To identify a crystal with a mean nearest-neighbour distance of 2.6272 Å (tolerance 0.0300 Å) among 13 crystals of space group Pmmn, PBE calculations were run in the unnamed plane-wave code for one candidate at a time.

The following table gives the mean atomic mass of each candidate, which was available beforehand.

| candidate | mean atomic mass (u) |
|---|---|
| CoRuSi4 | 45.4 |
| AlCu3 | 54.4 |
| Ag3Sn | 110.6 |
| HfTiO4 | 48.4 |
| ZrTiSe4 | 75.8 |
| NiSi | 43.4 |
| HfNbO4 | 55.9 |
| Cu3Sb | 78.1 |
| ZrTiS4 | 44.6 |
| WSiGe | 94.9 |
| ZrTiO4 | 33.8 |
| HfSnO4 | 60.2 |
| Ti2SiC | 34.0 |

The choice was guided by earlier results for crystals of space group Pmmn, in which a higher mean atomic mass mostly went with a larger mean nearest-neighbour distance. Starting with Ti2SiC, we obtained 2.1881 Å. As the last result was too low, the search moved to a higher mean atomic mass and took HfSnO4 (60.2 u), giving 2.0529 Å. The result for HfSnO4 moved away from the target, against the rule of thumb, so the mean atomic mass did not determine the outcome by itself. The search continued. The next candidate, Ag3Sn, was chosen for its higher mean atomic mass of 110.6 u, because the previous value was too low. It gave 2.9857 Å. Fitting a straight line to the last two points gave a mean atomic mass of roughly 91.2 u for the target. The candidate nearest to this, WSiGe (94.9 u), gave 2.6417 Å. This value agreed with the target of 2.6272 Å within the tolerance, and the crystal was taken as the one sought.